## Looking for the right formation energy among crystals that contain germanium

In this exercise, we search 12 crystals that contain germanium for one with a formation energy of -0.3347 eV/atom, to within 0.0300 eV/atom. Each candidate is calculated separately with vdW-DF-cx in SIESTA.

The table below lists the volume per atom for each candidate, taken from earlier calculations.

```
candidate             volume per atom (Å³)
PtGe (NiAs type)                      17.4
SiGe2Sn (P-4m2)                       25.6
ZrGe2SnO8 (P-1)                       10.3
TiPd3Si3Ge (Pm)                       15.3
GeBi4Te7 (P-3m1)                      32.8
PtGe (zinc blende)                    21.8
Mg2Ge (antifluorite)                  22.2
CoGe (P2_13)                          12.2
TiNi3Si3Ge (Pm)                       13.4
MgGeP2 (I-42d)                        22.8
GeSnPb2 (P-4m2)                       35.9
Si4GeC (P3m1)                         17.6
```

Earlier results for crystals that contain germanium show that those with a larger volume per atom mostly have a higher formation energy. We use this to guide the choice.

The first candidate is Mg2Ge, and its formation energy comes out as -0.3011 eV/atom. The value is too high, so we choose PtGe (zinc blende), which has a smaller volume per atom of 21.8 Å³. The calculation gives 0.0244 eV/atom. The result for PtGe (zinc blende) is further off, although the rule of thumb said otherwise. This shows that the volume per atom does not tell the whole story. We go on. We need a lower result, which points to a smaller volume per atom. PtGe (NiAs type), with 17.4 Å³, gives -0.3531 eV/atom. That meets the target of -0.3347 eV/atom within the tolerance, so this is the crystal we wanted.